The question addressed is at which strain along [0001] under uniaxial stress the maximum atomic spin moment of CdCuO2 (R3m) comes to 0.292 μB, within 0.006 μB. It is answered with PBE calculations in Quantum ESPRESSO. Runs are possible only at the following settings: -0.5, 0, +0.5 and +1 %.

At −0.5 %, a value of 0.356 μB is obtained in the first run. 0 % was chosen next and gave 0.331 μB. It was selected because the first run, made at an extreme setting, gave a value that was too high, which leaves only the settings on one side. From a straight line through the two most recent results, the target is expected near +0.78 %. At +1 %, the closest available setting, 0.241 μB is obtained. By linear estimate, the target should be reached at about +0.43 %. The next run is therefore made at +0.5 %, which gives 0.291 μB. The tolerance is met, and the search is concluded after four runs.